Which of 11 phosphorus-doped crystals has a change in volume per atom of −1.35 %, within 0.20 %? We calculate the change in volume per atom candidate by candidate with PBEsol in the unnamed plane-wave code.

Earlier calculations give the distance to the site's neighbours for every candidate, as the following table shows.

| candidate | crystal structure | defect | mean distance to neighbours (Å) |
|---|---|---|---|
| Ga2SbAs | R3m | P-doped, cell of 28 atoms | 2.424 |
| MnCN2 | R-3m | P-doped, cell of 32 atoms | 1.619 |
| ZnGa2S4 | P-42m | P-doped, cell of 28 atoms | 2.319 |
| ZnWO4 | P2/c | P-doped, cell of 24 atoms | 2.240 |
| Th2SeN2 | I4/mmm | P-doped, cell of 25 atoms | 3.694 |
| Zn2TeSe | P2 | P-doped, cell of 24 atoms | 2.325 |
| ZnGeO3 | Pnma | P-doped, cell of 40 atoms | 2.265 |
| Ge | P6_3/mmc | P-doped, cell of 32 atoms | 2.437 |
| SiSn5 | P-3m1 | P-doped, cell of 36 atoms | 2.519 |
| Ti2AlN | P6_3/mmc | P-doped, cell of 32 atoms | 2.239 |
| YC2 | I4/mmm | P-doped, cell of 24 atoms | 1.692 |

Among phosphorus-doped crystals, a larger distance to the site's neighbours has mostly gone together with a smaller change in volume per atom in earlier results, and the search makes use of this.

The first candidate is P-doped ZnGa2S4, and its change in volume per atom comes out as 0.62 %.

The result lies above the target. We move to a larger distance to the site's neighbours and choose P-doped SiSn5 (2.519 Å), which yields −1.18 %.

The result lies within the tolerance. We take this crystal as the answer and end the search.